At which pressure does the lattice parameter c of Re3B (Cmcm) reach 7.20 Å, within 0.01 Å? This is answered with r2SCAN calculations in VASP 6.6.1. Calculations can be carried out only at the following settings: 0, 5, 10, 15 and 20 GPa.

The search starts at 5 GPa, which gives 7.26 Å. Physically, pressure usually shortens the lattice parameters. The value so far being too high, the next run uses 10 GPa and produces 7.23 Å.

Next, a linear estimate through the last two runs gives about 15.0 GPa, so the run is made at 15 GPa, the nearest available. It gives 7.20 Å. The search is complete, since this value is within the tolerance.